This section looks for a volume per atom of 18.90 Å³, within 0.09 Å³, among 9 crystals of space group R-3m that contain fluorine. We compute the volume per atom of each candidate separately, with SevenNet-0 in SevenNet. The table below gives the known mean atomic mass of each candidate.

```
candidate  mean atomic mass (u)
LiAlF4                    18.32
RbBiF4                    61.74
LiSbF4                    34.12
ScAuF4                    52.99
NaScF4                    23.99
CaReF6                    42.53
ScCuF4                    30.75
ScAgF4                    38.14
LuAgF4                    59.81
```

In earlier results for crystals of space group R-3m that contain fluorine, the mean atomic mass and the volume per atom mostly rise together. A higher mean atomic mass thus points to a larger volume per atom. This guides the choice. The search begins with NaScF4, which gives a volume per atom of 12.70 Å³. This lies below the target. We therefore try RbBiF4, whose mean atomic mass is higher, at 61.74 u. Its result is 18.86 Å³. This crystal meets the target of 18.90 Å³. No more candidates need testing.